The task is to find, among 8 crystals of space group C2/m that contain oxygen, one with a band gap of 3.76 eV, within 0.07 eV. Candidates are calculated one by one with HSE06 in VASP. Before these calculations, the structures were relaxed with PBE. The mean atomic mass of each candidate is already known:

| candidate | mean atomic mass (u) |
|---|---|
| YAlSi2O7 | 25.82 |
| TiSiSn2O8 | 36.78 |
| NaLi2Rh3O6 | 36.80 |
| Mg3ZnO4 | 25.29 |
| Hf3SiO8 | 57.63 |
| NbCuO3 | 40.89 |
| SiGe3O8 | 31.16 |
| CuCrO2 | 36.88 |

Earlier data on crystals of space group C2/m that contain oxygen help here. Those with a higher mean atomic mass tend to have a smaller band gap. So the mean atomic mass points to the next candidate.

Mg3ZnO4 is calculated first. It gives 4.81 eV. The last result is too high. So a crystal with a higher mean atomic mass is next: SiGe3O8, with 31.16 u. It gives 3.80 eV. This crystal matches the target 3.76 eV. The search stops after two runs.